It is to be determined at which biaxial strain in the (0001) plane the volume per atom of Mg2ZnO3 (P-3m1) is 8.900 Å³, with a tolerance of 0.030 Å³. LDA calculations in VASP 6.6.1 are used for this. The runs are limited to -2, -1, 0, +1 and +2 %, and no other settings can be calculated.

A first run was made at 0 %, giving 9.151 Å³. The value obtained so far is too high. Since stretching a crystal usually gives it more volume, the next run is made with −2 %, which gives 8.889 Å³. As the target is reached within the tolerance, the search is stopped. Two runs were made in all. Interpolation between the runs places the exact value of 8.900 Å³ at about −1.92 %.